The task is to find the biaxial strain in the (0001) plane at which LiCrPBr (P3m1) has a band gap of 0.33 eV, to within 0.01 eV, using calculations with PBE in GPAW 26.7.0. All calculations start from structures that were relaxed with PBEsol in a previous step. For this task, the runs have been set up at 0, +1.5, +3 and +4.5 % and at no other settings.

As a starting point we take 0 %, and the result is 0.51 eV.

Since the first run already sat at an end of the range and came out too high, the search can only move the other way. +3 % gives 0.38 eV.

A straight line through the last two runs reaches the target at about +4.2 %. The nearest available setting is +4.5 %, and it gives 0.33 eV.

The result is within the accepted tolerance, so we can stop.